Which of 11 crystals of space group P3m1 has a minimum direct gap of 1.127 eV, within 0.100 eV? The minimum direct gap is calculated for one candidate at a time with vdW-DF2 in SIESTA 5.4.2. Before these calculations, all crystal structures had been relaxed with PBEsol. The mean atomic mass of each candidate is listed below. These values are already known.

| candidate | mean atomic mass (u) |
|---|---|
| ScGaN2 | 35.7 |
| MgSnO2 | 43.8 |
| SiSn | 73.4 |
| SiC | 20.0 |
| Al3SbAs2 | 58.8 |
| ScInN2 | 46.9 |
| GaAlN2 | 31.2 |
| Al2GaBAs4 | 54.3 |
| MgZnO2 | 30.4 |
| TiSi3C4 | 22.5 |
| ScAl2N3 | 23.5 |

Earlier results for crystals of space group P3m1 show that a higher mean atomic mass mostly goes with a smaller minimum direct gap. This guides the choice among the candidates.

The first calculation, for ScAl2N3, gives 3.022 eV.

The value is too high. So the next pick is Al2GaBAs4, whose mean atomic mass is higher, at 54.3 u. It gives 0.215 eV.

A straight line through the last two results puts the target at a mean atomic mass of about 44.3 u. Of the candidates left, MgSnO2 is closest, at 43.8 u. It gives 0.709 eV.

A linear estimate from the last two results gives a mean atomic mass of about 34.9 u. The nearest remaining candidate is ScGaN2, with 35.7 u. Its result is 1.586 eV.

The expected range for the mean atomic mass is 35.7 u to 43.8 u. It follows from the results so far and the rule that guided the search. No untried candidate lies inside it. The closest result was MgSnO2's, at 0.709 eV. The search ends here.